Which of 12 crystals of space group P-6m2 that contain rhodium has a mean nearest-neighbour distance of 2.479 Å, within 0.008 Å? To answer this, we calculate the mean nearest-neighbour distance with MACE-MPA-0 in MACE, one candidate at a time.

The mean atomic mass is already known for every candidate and is listed in the table below.

\begin{tabular}{lr}
\hline
candidate & mean atomic mass (u) \\
\hline
RhRu3 & 101.53 \\
RhRu5 & 101.38 \\
NiAgRh6 & 98.00 \\
CoRh & 80.92 \\
Cu7Rh & 68.47 \\
MnCoRh6 & 91.42 \\
Rh6WMo & 112.16 \\
Al3Cu3Rh2 & 59.68 \\
Co2Rh & 73.59 \\
RhRu7 & 101.30 \\
Cu6RhIr & 84.55 \\
AlRh3 & 83.93 \\
\hline
\end{tabular}

Among crystals of space group P-6m2 that contain rhodium, earlier results show a general pattern: where the mean atomic mass is higher, the mean nearest-neighbour distance is mostly larger as well. This helps guide the search.

The first candidate is MnCoRh6, with a mean nearest-neighbour distance of 2.660 Å.

This is too high, so a crystal with a lower mean atomic mass comes next: Al3Cu3Rh2, with 59.68 u. It gives 2.476 Å.

That is close enough to 2.479 Å, and the search ends with this crystal.